The question is which pressure gives ZrTi2Pb3O9 (Cmmm) a lattice parameter a of 5.6258 Å, within 0.0040 Å. It is answered by calculations with r2SCAN, carried out in the unnamed plane-wave code. Calculations are available only at the following settings: 0, 2.5, 5 and 7.5 GPa.

At 0 GPa, the first run yields 5.6777 Å. Because pressure usually shortens the lattice parameters, a value that is too high points the search towards 5 GPa, where the result is 5.6233 Å. As this falls within the tolerance, the search is complete.